For BAs (wurtzite), the share of As replaced by N is adjusted until the calculated mean nearest-neighbour distance lies within 0.01 Å of 1.74 Å. All runs use GFN1-xTB in tblite 0.8.0. Only the settings 0, 33.3, 50, 83.3 and 100 % can be computed.

At 0 % the calculation yields 2.04 Å. An extreme setting was used first and gave a value above the target. The search is thus confined to the settings on the opposite side, of which 50 % is taken next. It yields 1.72 Å. The runs at 0 % and 50 % bracket the target, so 33.3 %, lying between them, is calculated next and gives 1.75 Å. The tolerance is met, and no further runs are needed. The search took three runs. Exact 1.74 Å: about 38.9 %, by interpolation between runs.

A complete record of the runs, in the order carried out, is given below.

\begin{tabular}{lr}
\hline
share replaced (\%) & mean nearest-neighbour distance (Å) \\
\hline
0 & 2.04 \\
50 & 1.72 \\
33.3 & 1.75 \\
\hline
\end{tabular}